We look for the strain along [0001] under uniaxial stress that brings the minimum direct gap of Ga3AsP2 (P3m1) to 1.271 eV, to within 0.010 eV, calculating with LDA in the unnamed plane-wave code. The settings available for the runs were 0, +0.75, +1.5 and +2.25 %, and no others.

At +0.75 %, the first calculation gives 1.206 eV. Since the value is too low and one run leaves the direction open, we add a run at +2.25 %, giving 1.048 eV.

Going by a straight line through the last two runs, the target lies at about +0.13 %. So the next run is at 0 %, the nearest possible setting, which gives 1.266 eV. The result is within the tolerance, so the search is complete after three runs in total.

The runs discussed so far are summarised below in the order in which they were performed.

\begin{tabular}{lr}
\hline
strain (\%) & minimum direct gap (eV) \\
\hline
0.75 & 1.206 \\
2.25 & 1.048 \\
0 & 1.266 \\
\hline
\end{tabular}